### Screening crystals that contain scandium for a target band gap

The question is which of 11 crystals that contain scandium has a band gap of 1.1 eV, to within 0.2 eV. Candidates are calculated one after the other with r2SCAN in VASP 6.6.1. The table below lists the mean nearest-neighbour distance for each candidate. These values come from earlier calculations.

| candidate | structure | mean nearest-neighbour distance (Å) |
|---|---|---|
| ScInN2 | P-4m2 | 2.12 |
| ScTaInAs | Pmmn | 2.64 |
| ScAl2GaO6 | P-3m1 | 1.90 |
| Sc2InPd | F-43m | 2.93 |
| LiScAuSn | F-43m | 2.89 |
| Sc2InN3 | Immm | 2.24 |
| Sc2SeO2 | I4/mmm | 2.29 |
| ScTaO4 | Pc | 2.00 |
| ScAl3O6 | R3 | 1.88 |
| ScN | P6_3/mmc | 2.15 |
| ScBO3 | R-3c | 1.53 |

Earlier work on crystals that contain scandium links the mean nearest-neighbour distance to the band gap inversely. Where the mean nearest-neighbour distance is larger, the band gap mostly falls. This guides the selection.

ScBO3 is calculated first. The result is 4.8 eV. The result is above the target. Moving to a larger mean nearest-neighbour distance leads to Sc2SeO2, whose mean nearest-neighbour distance is 2.29 Å. The calculation gives 1.6 eV. This result is too high. A crystal with a larger mean nearest-neighbour distance is taken next. This is ScTaInAs, with a mean nearest-neighbour distance of 2.64 Å, and it gives 0.0 eV. The search ends without a match. The results so far and the rule that guided the search put the mean nearest-neighbour distance of the wanted crystal between 2.29 Å and 2.64 Å. None of the untried candidates falls in that range. The closest result was that of Sc2SeO2, at 1.6 eV.